The target is a volume per atom of 25.381 Å³ for Zn2TeSe (P-4m2), within 0.030 Å³. To find the biaxial strain in the (100) plane that gives it, runs with PET-MAD-S 1.6 in UPET were made. At present, runs can be set up at -0.5, 0, +0.5 and +1 % only.

The first run, at 0 %, gives 25.548 Å³.

So far the value is too high. Since stretching a crystal usually gives it more volume, the next setting lies on the side that corrects this, and -0.5 % gives 25.376 Å³.

That is close enough to 25.381 Å³, so the search stops after two runs.